Finding a crystal with a wanted minimum direct gap among crystals that contain tin

In this example, the question is which of 15 crystals that contain tin has a minimum direct gap of 6.60 eV, within 0.20 eV. We calculate the minimum direct gap for one candidate at a time, using GLLB-SC in GPAW 26.7.0. These calculations start from structures that had already been relaxed with r2SCAN.

To guide the choice, the table below gives the known mean atomic mass for every candidate.

| candidate | structure | mean atomic mass (u) |
|---|---|---|
| SiSn | P6_3mc | 73.40 |
| Zn2GeSnO6 | R3 | 41.81 |
| MgSnO3 | Pnma | 38.20 |
| KSnI3 | cubic perovskite | 107.70 |
| CaSnN2 | R-3m | 46.70 |
| HfSi2SnO8 | Imm2 | 40.11 |
| CsSnI3 | cubic perovskite | 126.46 |
| BaSnO3 | R-3 | 60.81 |
| SnSiO4 | Cmmm | 35.13 |
| Si3Sn3N8 | P-6 | 39.46 |
| Si2GeSnO8 | P3 | 31.29 |
| TiSn3Se2S6 | C2 | 62.86 |
| SnSiO4 | Pc | 35.13 |
| Zn2SiSnO6 | R3 | 37.35 |
| Tl2SnCl6 | Fm-3m | 82.24 |

Here a trend helps: among crystals that contain tin, a higher mean atomic mass mostly goes with a smaller minimum direct gap, according to earlier results. This guides which candidate to try next.

As a first try, Zn2SiSnO6 gives 4.22 eV. Because the result is too low, we choose Si2GeSnO8, whose mean atomic mass of 31.29 u is lower. Its result is 6.72 eV. Here we have found the crystal we wanted, after two runs.